We look for the pressure that brings the Fermi velocity of Fe2PdPt (Cmmm) to 4.94 ×10⁵ m/s (tolerance 0.01 ×10⁵ m/s), calculating with r2SCAN in VASP 6.6.1. Before these calculations, all structures had been relaxed with PBEsol. Settings available for runs: 0, 2, 4, 6 and 8 GPa. Intermediate values are not covered.

We start at 0 GPa and obtain 4.83 ×10⁵ m/s. 4 GPa is tried next and gives 4.90 ×10⁵ m/s. It was the only direction left, because the first run used an extreme setting and its value was too low. A linear estimate from the last two points puts the target near 6.3 GPa. We run at 6 GPa, the closest setting, and get 4.94 ×10⁵ m/s. This meets the target of 4.94 ×10⁵ m/s within tolerance, and the search ends after three runs in total.

Below is the full list of runs described above, in chronological order.

```json
[
  {"pressure (GPa)": 0, "mean Fermi velocity (×10⁵ m/s)": 4.83},
  {"pressure (GPa)": 4, "mean Fermi velocity (×10⁵ m/s)": 4.90},
  {"pressure (GPa)": 6, "mean Fermi velocity (×10⁵ m/s)": 4.94}
]
```